We want to find the strain along [010] under uniaxial stress at which the density of GeSnBi4Te8 (Cm) comes to 7.484 g/cm³, to within 0.004 g/cm³, using MACE-MPA-0+D3(BJ) calculations in MACE. The setup allows runs at -1.5, 0, +1.5 and +3 % only, and nothing in between.

Our first calculation was done at 0 %. It gives 7.451 g/cm³.

Our current value was too low. Physics helps here: stretching a crystal usually lowers its density. That fixes the side of the next setting, −1.5 %, and the run there gave 7.483 g/cm³.

The run at −1.5 %, giving 7.483 g/cm³, meets the target of 7.484 g/cm³. It took two runs.